Which of the crystals that contain calcium has the wanted formation energy

Which of 12 crystals that contain calcium has a formation energy of -3.23 eV/atom, within 0.10 eV/atom? The formation energy is calculated for one candidate at a time, with PBEsol in GPAW 26.7.0.

Each candidate has a known volume per atom from earlier calculations. See the table.

```
candidate,structure,volume per atom (Å³)
CaVSi,P4/nmm,19.79
CaSn2PbO6,Fm-3m,13.21
SrCaCd4P4,C2/m,22.40
Ba2SrCaTi4O12,I4/mmm,12.13
CaGa2Si2,P4mm,23.49
CaSc2Ge2,P4mm,29.41
CaPbC2O6,R-3,13.30
BaCaTi2O6,Fm-3m,12.05
CaAl2Ge2,P-3m1,21.30
RbCaAs,P4/nmm,34.13
Ca2HgSb,Heusler,26.98
Ca2Ge3Pb3,P-4m2,24.17
```

Earlier results for crystals that contain calcium show that a larger volume per atom mostly goes with a higher formation energy. We use this to choose.

Start with SrCaCd4P4. The result is -0.60 eV/atom. Above the target. The next candidate, BaCaTi2O6, has a smaller volume per atom of 12.05 Å³. It gives -3.16 eV/atom. This crystal matches the target. The search ends.